The question is which biaxial strain in the (11-20) plane gives CdZnS2 (P3m1) a mean nearest-neighbour distance of 2.353 Å, within 0.001 Å. Runs at several settings with PET-OMAD-S in UPET answer it. For reference, the available settings are -3, -2, -1 and 0 %, and no others.

The first run, at -1 %, gives 2.362 Å. So far the result is too high, and stretching a crystal usually moves its atoms apart. The search therefore continues with -2 %, and the value becomes 2.353 Å. With this, the target of 2.353 Å is reached within the tolerance, and no further runs are needed.